The aim is a volume per atom of 14.324 Å³ (within 0.300 Å³) among 11 crystals that contain palladium. PBEsol calculations in the unnamed plane-wave code treat one candidate at a time. The mean atomic mass of each candidate is already known and listed below.

| candidate | structure | mean atomic mass (u) |
|---|---|---|
| MnPdSb | half-Heusler | 94 |
| LaPdSb2 | P4/nmm | 122 |
| NiPdGe2 | Pmn2_1 | 78 |
| CuAuPd | P2/m | 122 |
| Ni5Pd3 | Pm | 77 |
| Co2Pd2SiGe | P-6m2 | 72 |
| PdSnS | Pca2_1 | 86 |
| Ta2Pd5Ir5 | P2/c | 155 |
| Cu2AuPdSn2 | P4/nmm | 111 |
| Fe3CoNiPd | Amm2 | 65 |
| InAu2Pd3Sn2 | Pmm2 | 133 |

Within crystals that contain palladium, previous results link a higher mean atomic mass mostly to a larger volume per atom. The next candidate is chosen with this in mind.

The first candidate, Fe3CoNiPd, gives a volume per atom of 11.621 Å³. Next is NiPdGe2, whose mean atomic mass of 78 u is higher. Its result is 14.541 Å³. Since this agrees with the target of 14.324 Å³, the search ends with this crystal.